### Selection of a crystal with a prescribed effective hole mass from crystals that contain tantalum

The aim is to identify, among 10 crystals that contain tantalum, a crystal whose effective hole mass is 1.473 mₑ to within 0.070 mₑ. Candidates are calculated one after another with AM05 using SIESTA. The geometries used here were obtained from an earlier relaxation with r2SCAN. Earlier calculations give the following values of minimum direct gap for the candidates.

| candidate | structure | minimum direct gap (eV) |
|---|---|---|
| Ba3SrTa2O9 | P6_3/mmc | 3.81 |
| LaLuTaNbO8 | P2 | 3.66 |
| LiLaTa2O7 | I-4m2 | 2.40 |
| Ba3Ta2PbO9 | P6_3/mmc | 3.21 |
| Ba3CaTa2O9 | P6_3/mmc | 3.56 |
| Sr2TaInO6 | P4/mmm | 2.28 |
| SrTa2Bi2O9 | I4/mmm | 2.56 |
| LuTaO4 | P2/c | 4.33 |
| Ba3Ta2SnO9 | P6_3/mmc | 2.42 |
| Ta2S5 | C2/c | 0.49 |

The search draws on a tendency seen in earlier results for crystals that contain tantalum, where those with a larger minimum direct gap mostly also have a larger effective hole mass.

Ba3SrTa2O9 is taken first. Its effective hole mass comes out as 2.422 mₑ. To bring the result down, a crystal with a smaller minimum direct gap is chosen, namely LiLaTa2O7 at 2.40 eV, and it yields 1.484 mₑ. This value lies within the tolerance, which identifies the crystal sought. The search stops after two runs.